This page records a search for the biaxial strain in the (001) plane that brings the volume per atom of FeCo (Cmmm) to 11.213 Å³ (tolerance 0.020 Å³), using EAM as implemented in LAMMPS 22 Jul 2025. The available settings are limited to -3, -2, -1 and 0 %.

The search begins at -3 %, where the result is 10.903 Å³.

So far the value is too low. It is known that stretching a crystal usually gives it more volume. The search therefore continues with -1 %, and the result is 11.205 Å³. The tolerance is satisfied with this run, which concludes the search after two runs.